## Biaxial strain in the (001) plane required for a target density in FeSi (P2_13)

This search looks for the biaxial strain in the (001) plane that gives FeSi (P2_13) a density of 6.37 g/cm³, with a tolerance of 0.01 g/cm³. All runs use SevenNet-l3i5 in SevenNet. The available settings are limited to -0.8, 0, +0.8 and +1.6 %.

The first run, at 0 %, gives 6.33 g/cm³.

It is known that stretching a crystal usually lowers its density. The value so far being too low, -0.8 % was chosen next and gave 6.36 g/cm³. This is within the tolerance. The search ends after two runs.